At which pressure does the lattice parameter a of AlInO3 (cubic perovskite) reach 3.6051 Å, within 0.0020 Å? Answered by LDA calculations in the unnamed code. Choice of setting is restricted to 0, 2, 4, 6 and 8 GPa.

The first setting, 0 GPa, gives 3.6387 Å.

Value too high. Because pressure usually shortens the lattice parameters, the search moves to 4 GPa. Result: 3.6164 Å.

The last two points, joined by a straight line, give about 6.0 GPa. Closest available is 6 GPa, giving 3.6059 Å.

That meets the target of 3.6051 Å within tolerance after three runs. Search complete.